To find the biaxial strain in the (100) plane at which K2PdCl4 (P4/mmm) has a volume per atom of 30.19 Å³ (within 0.09 Å³), calculations were run with PET-OMAD-S using UPET 0.3.1. Calculations exist at 0, +1.2, +2.4 and +3.6 %. Settings in between were not run.

Starting at 0 %, the calculation gives 28.53 Å³. The value so far is too low. Since stretching a crystal usually gives it more volume, the next run uses +1.2 %, which gives 29.09 Å³. Drawing a straight line through the last two results puts the target near +3.6 %. The closest setting that can be used is +3.6 %, and it gives 30.25 Å³. This is within the tolerance, and the search ends after three runs.